### Controlling the volume per atom of WSnO4 (Pnna) by biaxial strain in the (010) plane

For WSnO4 (Pnna), we seek the biaxial strain in the (010) plane at which the volume per atom comes to 13.6 Å³ within 0.1 Å³, using r2SCAN calculations in VASP. Calculations are available only at -2.4, -1.2, 0, +1.2 and +2.4 %, so the answer must be chosen from these settings.

The first run, at 0 %, gives 13.8 Å³. The value so far is too high. Since stretching a crystal usually gives it more volume, the next run uses -1.2 %, which gives 13.6 Å³. This agrees with the target of 13.6 Å³ within the tolerance, so the search ends after two runs.